**Search of crystals of space group P6_3/m for a set value of elastic constant C11**

This section records a search among 11 crystals of space group P6_3/m for one with an elastic constant C11 of 294 GPa, with a tolerance of 10 GPa. Candidates are calculated one after another with PET-MAD-S 1.6 using UPET. Values of the mean nearest-neighbour distance for all candidates, obtained in earlier calculations, are collected in the table below.

| candidate | mean nearest-neighbour distance (Å) |
|---|---|
| Si3As3N | 2.01 |
| Sc3Ru2 | 2.65 |
| Ti3S4 | 2.43 |
| Sn3P4 | 2.51 |
| Ge3N4 | 1.83 |
| Sn3As4 | 2.63 |
| Ge3Sb4 | 2.70 |
| Nb3S4 | 2.49 |
| Nb3Te4 | 2.80 |
| Ti4Al3 | 2.72 |
| Si3N4 | 1.73 |

In earlier results for crystals of space group P6_3/m, a lower elastic constant C11 was mostly found where the mean nearest-neighbour distance was larger. This relation, limited to crystals of space group P6_3/m, is used to select candidates. Beginning with Sc3Ru2, the result is 127 GPa. The value is too low. A crystal with a smaller mean nearest-neighbour distance is taken next, Si3As3N (2.01 Å), and gives 126 GPa. The value for Si3As3N departs from the target, contrary to expectation from its mean nearest-neighbour distance. Other factors play a part, and the search proceeds. Since the result falls short of the target, Si3N4 is chosen next for its smaller mean nearest-neighbour distance of 1.73 Å. Its value is 402 GPa. A linear estimate based on the last two results puts the required mean nearest-neighbour distance at about 1.84 Å. The nearest candidate left is Ge3N4, with 1.83 Å, and the calculation gives 294 GPa. The crystal sought has therefore been found, after four runs.